# Finding the biaxial strain in the (001) plane that gives GaAl3N4 (P-43m) the wanted mean nearest-neighbour distance

Goal: the biaxial strain in the (001) plane that brings the mean nearest-neighbour distance of GaAl3N4 (P-43m) to 1.9194 Å, within 0.0010 Å. Each run is a calculation with PET-OMat-S in UPET 0.3.1. Runs are possible only at the following settings: -1.6, -0.8, 0, +0.8 and +1.6 %.

The first run, at 0 %, gives 1.9144 Å. The value so far is too low. Since stretching a crystal usually moves its atoms apart, the next run moves to +0.8 %, which gives 1.9197 Å. With this result inside the tolerance, the search is complete after two runs.